**Thickness of a film with (110) faces needed to reach a target minimum direct gap in HgTe (zinc blende)**

Using PBEsol in VASP, we determine at which thickness of a film with (110) faces the minimum direct gap of HgTe (zinc blende) comes to 0.73 eV, within 0.02 eV. The data set covers the settings 6.9, 9.2, 11.5 and 13.8 Å and no others.

The first run, at 9.2 Å, gives 0.60 eV. The value falls short of the target, but from one run the direction cannot be known. A second run at 11.5 Å gives 0.37 eV.

The direction was wrong. A run on the opposite side, at 6.9 Å, gives 0.73 eV. This is close enough to 0.73 eV to stop, after three runs in total.

The following table gathers the runs from the text above, kept in the order in which they were done.

| thickness (Å) | minimum direct gap (eV) |
|---|---|
| 9.2 | 0.60 |
| 11.5 | 0.37 |
| 6.9 | 0.73 |